**Selection by density among crystals that contain silicon**

From a set of 15 crystals that contain silicon, a crystal with a density of 10.5 g/cm³, within 0.3 g/cm³, is to be found by successive PBEsol calculations with VASP 6.6.1.

The mean atomic mass of each candidate, known beforehand, is listed below.

| candidate | mean atomic mass (u) |
|---|---|
| Si3Ge4Sn2C (Imm2) | 62.42 |
| Pd2SiGe (Pmma) | 78.39 |
| Mg4SiGe3N8 (P1) | 28.45 |
| CoSiGe (P6_3/mmc) | 53.22 |
| PdPtSiGe (Pm) | 100.55 |
| Pt4SiGe (I4_1/amd) | 146.84 |
| Si7SnC8 (Pm) | 25.71 |
| SnSiO4 (P-3m1) | 35.13 |
| PdPtSi (C2/m) | 109.86 |
| HfNbRu4Si4 (P4/mmm) | 78.80 |
| W2Si3Ge (P4mm) | 87.43 |
| HfTiSiSnO8 (I-4m2) | 41.76 |
| TaNbSi2 (Pmm2) | 82.51 |
| ZrTiSi2 (Pmm2) | 48.82 |
| NbMnSi (P-62m) | 58.64 |

Candidates are selected on the basis that, for crystals that contain silicon, earlier results mostly link a higher mean atomic mass with a higher density.

A value of 6.2 g/cm³ is obtained for CoSiGe, the first candidate. As the result is too low, W2Si3Ge is calculated next, its mean atomic mass of 87.43 u being higher. It yields 10.6 g/cm³. This crystal is therefore the one sought, and the search was ended after two runs.